This search goes through 12 films with (110) faces that contain tungsten for a surface energy of 2.207 J/m², within 0.020 J/m². EAM calculations in LAMMPS 22 Jul 2025 treat one candidate at a time. Known values of the mean nearest-neighbour distance, from earlier calculations:

```
candidate     crystal structure    film  mean nearest-neighbour distance (Å)
WMo(110)                 P4/mmm   6.7 Å                                2.714
Ta2W2Mo(110)               I4mm   6.8 Å                                2.728
TiW4(110)                  C2/m   8.4 Å                                2.699
W(110)                      bcc   9.0 Å                                2.675
TaW(110)              CsCl type  11.5 Å                                2.768
AgW4(110)                I4/mmm   9.1 Å                                2.713
W2Mo5(110)                 C2/m  13.0 Å                                2.696
Ta3WMo2(110)             P4/mmm   6.8 Å                                2.752
TiW6(110)                  C2/m   8.6 Å                                2.694
AuW(110)              CsCl type   4.5 Å                                2.756
TaW3(110)                 Fm-3m   6.7 Å                                2.740
W4Mo3(110)               I4/mmm   8.9 Å                                2.709
```

In earlier results for films with (110) faces that contain tungsten, mean nearest-neighbour distance and surface energy mostly move in opposite directions. A candidate with a larger mean nearest-neighbour distance is therefore expected to have a lower surface energy.

For W(110), the first candidate, the surface energy comes out as 2.305 J/m². Since the value is too high, TiW6(110) is tried next for its larger mean nearest-neighbour distance of 2.694 Å. It gives 2.659 J/m². TiW6(110) goes against the rule of thumb: its result lies further from the target. The mean nearest-neighbour distance alone does not decide. The search goes on. Since the value is too high, WMo(110) is tried next for its larger mean nearest-neighbour distance of 2.714 Å. It gives 2.364 J/m². The last two results, joined by a straight line, reach the target at a mean nearest-neighbour distance of about 2.725 Å. Of those left, Ta2W2Mo(110) (2.728 Å) is closest. It gives 2.220 J/m². This crystal meets the target of 2.207 J/m², and the search ends after four runs.